# Screening crystals that contain barium for a specified minimum direct gap

Problem: 15 crystals that contain barium are candidates for a minimum direct gap of 2.2 eV, within 0.2 eV. We calculate them one by one with HSE06@PBE in GPAW 26.7.0. Structures: relaxed with PBE before the calculations reported here.

The mean atomic mass of each candidate is already known:

| candidate | structure | mean atomic mass (u) |
|---|---|---|
| BaF2 | fluorite | 58.4 |
| Ba2AgSb | Heusler | 126.1 |
| BaCdCl2F2 | R-3m | 59.8 |
| BaMgF4 | P4/mmm | 39.6 |
| BaMg2Sb2 | P-3m1 | 85.9 |
| BaAl4PbTe8 | P422 | 105.2 |
| Ba2TaBiO6 | C2/m | 76.1 |
| Ba3SrNb2O9 | P6_3/mmc | 55.3 |
| Ba3BAsO3 | P6_3/mmc | 68.2 |
| Ba2ZnHgO4 | P2 | 75.6 |
| BaHfAl2O6 | Imm2 | 46.6 |
| BaCaYNbO6 | F-43m | 45.5 |
| BaCl2 | P-62m | 69.4 |
| BaSrCaMgGe2O8 | P3m1 | 40.2 |
| BaCSNCl | P2_1/m | 46.2 |

For crystals that contain barium, earlier results show that those with a higher mean atomic mass mostly have a smaller minimum direct gap, so the choice follows mean atomic mass.

The search begins with Ba2ZnHgO4, giving 3.0 eV. The result is above the target, so we move to a higher mean atomic mass and take BaMg2Sb2, at 85.9 u. Result: 2.1 eV. This crystal meets the tolerance and ends the search.